### Biaxial strain in the (001) plane required for a target volume per atom in FeCo6Pt7 (C2/m)

The question is which biaxial strain in the (001) plane brings the volume per atom of FeCo6Pt7 (C2/m) to 12.91 Å³, within 0.02 Å³. Calculations with EAM in LAMMPS answer it. The available settings are limited to 0, +1, +2 and +3 %.

The search begins at 0 %, with a result of 12.87 Å³. Current result: too low. Because stretching a crystal usually gives it more volume, the search moves to +2 %. Result: 13.06 Å³.

Target between 0 % and +2 %. Intermediate run at +1 %: 12.97 Å³. The search ends without a match. Settings 0 % and +1 % are adjacent and bracket the target of 12.91 Å³. Neither result is within tolerance. Closest: 0 %, with 12.87 Å³. A straight line between them gives about +0.4 %.